### Locating a crystal with a specified maximum zone-centre phonon frequency without LO shift among crystals of space group P4/mmm

To find a crystal among 10 crystals of space group P4/mmm with a maximum zone-centre phonon frequency without LO shift of 703 cm⁻¹, within 20 cm⁻¹, the candidates were calculated one by one with PET-OMat-S, using UPET. The table below lists the volume per atom of the candidates, as obtained in earlier calculations.

| candidate | volume per atom (Å³) |
|---|---|
| NbAl6W | 15.591 |
| Mn6Co2CN | 10.944 |
| NbMoGe4 | 15.991 |
| PdRuSi2 | 13.492 |
| SnPbSeO2 | 18.925 |
| La3Al2FeO9 | 11.224 |
| ZnNi | 12.014 |
| LaVZn2 | 19.939 |
| Ta3NbC4 | 11.277 |
| AlGa4Co5 | 11.898 |

In selecting candidates, I relied on the trend found earlier for crystals of space group P4/mmm: those with a larger volume per atom mostly showed a lower maximum zone-centre phonon frequency without LO shift.

For the first candidate, LaVZn2, the calculation gave a maximum zone-centre phonon frequency without LO shift of 193 cm⁻¹. This was too low, so a crystal with a smaller volume per atom was tried next: Ta3NbC4, with a volume per atom of 11.277 Å³. It gave 600 cm⁻¹. The value fell short of the target, and Mn6Co2CN, whose volume per atom of 10.944 Å³ was smaller, was calculated next. It gave 733 cm⁻¹. As the result lay above the target, La3Al2FeO9 was taken next for its larger volume per atom of 11.224 Å³, and it gave 714 cm⁻¹. The calculation for La3Al2FeO9 gave 714 cm⁻¹, which met the target of 703 cm⁻¹ after four runs.